Using SevenNet-l3i5 in SevenNet, we look for the biaxial strain in the (0001) plane at which the density of Si5GeC6 (P3m1) comes to 3.84 g/cm³, with a tolerance of 0.01 g/cm³. Our runs are limited to the settings -4.5, -3, -1.5 and 0 %.

We begin with a run at 0 %, which gives 3.66 g/cm³. So far the result is too low. We know that stretching a crystal usually lowers its density. This points to -3 %, which yields 3.84 g/cm³. The result falls within the tolerance, so no further run is needed.